Using PBEsol in Quantum ESPRESSO 7.5, I searched for the pressure at which La2YScO6 (Amm2) has a lattice parameter c of 8.079 Å, within 0.020 Å. My runs can be set up at 0, 5, 10 and 15 GPa and nowhere else.

At 0 GPa, the first run gives 8.484 Å.

So far the value is too high. Since pressure usually shortens the lattice parameters, I moved to 5 GPa, which gives 8.344 Å.

Taking the last two runs and joining them by a straight line gives about 14.5 GPa for the target. Running 15 GPa, the closest available, gives 8.090 Å.

This is within the tolerance, so I ended the search here.